# Finding the biaxial strain in the (001) plane that gives TaTe4 (P4/mcc) a chosen density

The question here is at which biaxial strain in the (001) plane the density of TaTe4 (P4/mcc) reaches 7.95 g/cm³, within 0.03 g/cm³. We answer it with PET-MAD-S 1.6 calculations in UPET. Keep in mind that runs are possible only at -3.6, -2.4, -1.2 and 0 %, and at no other setting.

The first run is at 0 %, and it gives 7.58 g/cm³. The result is too low. It helps to recall that stretching a crystal usually lowers its density. Following that, we try -2.4 %, which gives 7.95 g/cm³. That is within the tolerance, and the search stops after two runs.